**Finding the biaxial strain in the (10-10) plane at which MoP (WC type) reaches a set density**

This search finds the biaxial strain in the (10-10) plane that gives MoP (WC type) a density of 6.98 g/cm³, within 0.02 g/cm³. Each run is a PBE calculation in VASP 6.6.1. Only the settings 0, +1.5, +3 and +4.5 % can be computed.

Run one, at 0 %: 7.25 g/cm³. So far the result is too high. Because stretching a crystal usually lowers its density, the search moves to +3 %. The result there is 6.99 g/cm³. This matches the target within the tolerance. The search ends here, after two runs.